The biaxial strain in the (110) plane is varied until the Fermi velocity of NiSi2 (fluorite) equals 6.627 ×10⁵ m/s to within 0.008 ×10⁵ m/s. Each run is a calculation with LDA in SIESTA 5.4.2. Runs can be carried out at 0, +0.75, +1.5 and +2.25 % only.

An initial calculation at 0 % yields 6.712 ×10⁵ m/s.

With the first run placed at the limit of the range and its value above the target, the choice of direction is fixed. The workflow proceeds to +1.5 %, for which the result is 6.628 ×10⁵ m/s. The deviation from 6.627 ×10⁵ m/s is within the tolerance. The search is therefore complete after two runs.